Searching over the biaxial strain in the (001) plane to reach a target mean nearest-neighbour distance for MnAl2Te4 (Fmm2)

The task was to find the biaxial strain in the (001) plane that brought the mean nearest-neighbour distance of MnAl2Te4 (Fmm2) to 2.6339 Å, within 0.0008 Å. Each run was a PBEsol calculation done in GPAW. We restricted ourselves to -2.4, -1.6, -0.8 and 0 %, because no calculations could be carried out at any other setting.

We started at 0 % and got 2.6448 Å. We were too high at this stage. Since stretching a crystal usually moves its atoms apart, we moved to −0.8 %, on the side that should correct this. That run gave 2.6396 Å. A straight line through the last two runs reached the target at about −1.68 %. The nearest setting available was −1.6 %, which gave 2.6341 Å. Since this was close enough to the target of 2.6339 Å, no further runs were needed.